Runs with PBEsol in the unnamed plane-wave code are made on 11 crystals of two elements, one candidate at a time, to find one with a maximum zone-centre phonon frequency without LO shift of 340 cm⁻¹ to within 10 cm⁻¹. Each candidate's mean atomic mass is already on hand and is given in the table below.

| candidate | structure | mean atomic mass (u) |
|---|---|---|
| Al3Cu4 | R-3m | 47.88 |
| Si5Sn | R32 | 43.19 |
| NaNi2 | cubic Laves | 46.79 |
| Ti2Co | antifluorite | 51.56 |
| AgPd3 | I4/mmm | 106.78 |
| Al3Pd2 | P-3m1 | 58.76 |
| PtRu3 | Cu3Au type | 124.57 |
| MoN | WC type | 54.98 |
| Li2Se | antifluorite | 30.95 |
| GaN | zinc blende | 41.87 |
| GdCd | CsCl type | 134.83 |

Among crystals of two elements, a higher mean atomic mass has mostly gone with a lower maximum zone-centre phonon frequency without LO shift in earlier results. The search uses this as a guide.

1. We begin with GaN. Its maximum zone-centre phonon frequency without LO shift is calculated as 537 cm⁻¹.
2. Too high. Moving to a higher mean atomic mass, we try PtRu3 (124.57 u), which gives 193 cm⁻¹.
3. That is too low, so a crystal with a lower mean atomic mass is next: Al3Pd2, whose mean atomic mass is 58.76 u. It gives 338 cm⁻¹.

This is the crystal we were looking for, so the search stops here.